For Al2SbAs (P3m1), I searched for the strain along [1-100] under uniaxial stress that brings the band gap to 0.426 eV ± 0.020 eV. All runs used r2SCAN in GPAW 26.7.0. All structures used here had first been relaxed with PBE. The available settings are limited to 0, +1.5, +3 and +4.5 %, and I have no runs at any other value.

The first run, at 0 %, gave 0.681 eV. I started at the end of the available range and got a value that was too high. That leaves only the settings on one side, and I continued with +1.5 %, which gave 0.563 eV. From a straight line through the last two runs I expected the target near +3.2 %. The run at +3 %, the nearest setting, gave 0.432 eV. The result lies within the tolerance of the target, so no further runs are needed.